With MACE-MPA-0 in MACE 0.3.16, 14 crystals that contain aluminium are calculated one at a time until a formation energy within 0.10 eV/atom of −3.41 eV/atom is found.

Values of volume per atom from earlier calculations are given for all candidates in the table below.

```
candidate	structure	volume per atom (Å³)
AlCu	WC type	13.50
Al4Pt2W3	C222	15.13
Al4SbAs3	P-43m	24.73
AlIn2P2N	Pm	19.99
AlGaBAs3	C222_1	20.11
Sc3AlC	Pm-3m	18.18
ScAlIn2O6	P4/mmm	12.01
AlGa2N3	Cmc2_1	11.36
Nb4AlCdC2	P-6m2	15.49
Al2O3	R3m	9.30
BaZrAl4Si3Ge	Pm	21.18
TiAlN	P31m	11.52
BaTiAl2O6	R32	11.25
La2LuAlO6	P4/mmm	13.05
```

For crystals that contain aluminium, previous results show that the formation energy is mostly higher where the volume per atom is larger. The next candidate is chosen with this in mind.

Candidate 1: Al4SbAs3. Result: −0.38 eV/atom. Too high. Moving to a smaller volume per atom, the search takes La2LuAlO6, whose volume per atom is 13.05 Å³, and obtains −3.37 eV/atom. The result matches the target of −3.41 eV/atom, so this crystal is the one looked for, found after two runs.